HSEsol calculations in the unnamed plane-wave code are used to find the share of Cl replaced by Br at which the band gap of CuCl (zinc blende) equals 2.21 eV to within 0.01 eV. All calculations start from structures previously relaxed with PBEsol. Runs are available at 0, 25, 50, 75 and 100 % and at no other settings.

Starting at 75 %, we get a result of 2.15 eV. That is below the target. To learn which way to go we need a second point, and at 25 % the result is 2.27 eV. From the last two results, a linear estimate places the target at roughly 50 %. The run at 50 %, the nearest available setting, yields 2.21 eV. With this result inside the tolerance, we stop after three runs.

The table below lists every run described above, in the order in which it was made.

| share replaced (%) | band gap (eV) |
|---|---|
| 75 | 2.15 |
| 25 | 2.27 |
| 50 | 2.21 |